Among 9 crystals that contain zinc, which one reaches an effective electron mass of 0.06 mₑ, within 0.01 mₑ? Candidates are calculated one by one with PBEsol in GPAW. All calculations start from structures already relaxed with PBE.

Here is the band gap for each candidate, taken from earlier calculations:

| candidate | structure | band gap (eV) |
|---|---|---|
| CaZnCd2O4 | P1 | 0.656 |
| CaZnCd2O4 | Cm | 0.632 |
| ZnCd2TeSeS | Pmn2_1 | 0.361 |
| Sc2ZnO4 | spinel | 2.897 |
| Zn3HgS4 | P3m1 | 0.662 |
| MgZn3Se4 | P3m1 | 1.228 |
| ZnSO4 | F-43m | 4.271 |
| ZnCd5SeS5 | P3m1 | 0.598 |
| ZnHgSn2O6 | R3 | 0.533 |

For crystals that contain zinc, earlier results suggest that a larger band gap usually comes with a larger effective electron mass, so the choice follows that trend.

Starting with CaZnCd2O4 (Cm), the result is 0.16 mₑ.

Since the result is above the target, I picked ZnCd2TeSeS, with a smaller band gap of 0.361 eV, and got 0.06 mₑ.

This crystal matches 0.06 mₑ within tolerance, which ends the search.